We run the unnamed code with r2SCAN+D3(BJ)-ATM on AlCuO2 (P6_3/mmc) and change the biaxial strain in the (11-20) plane until the maximum zone-centre phonon frequency without LO shift lands on 887.38 cm⁻¹, within 3.00 cm⁻¹. We can only run calculations at -3.6, -2.4, -1.2 and 0 %, so those are the settings we have to work with.

We begin with 0 %, which gives 868.60 cm⁻¹. Starting at an end of the range, we get a value that is too low. That leaves one direction to search in. -2.4 % comes next and gives 905.71 cm⁻¹. A straight line through our last two results says about -1.2 %. We pick -1.2 %, the setting nearest to it, and get 886.70 cm⁻¹. We are within the tolerance now, so we can stop. In total it takes three runs.